### Search over biaxial strain in the (001) plane for a target strain normal to the plane of YVAs2 (P4/mmm)

To find out which biaxial strain in the (001) plane brought the strain normal to the plane of YVAs2 (P4/mmm) to −0.16 % (within 0.03 %), I did a series of calculations in MACE with MACE-MPA-0. The set of settings open to calculation was -3, -1.5, +1.5 and +3 %, and nothing else.

My first run was at −3 %. It gave 0.23 %.

The result so far was too high, and a crystal that is stretched in a plane usually gets thinner across it. That pointed to +1.5 % as the next setting, which gave −0.17 %.

Since that was close enough to −0.16 %, no further runs were needed.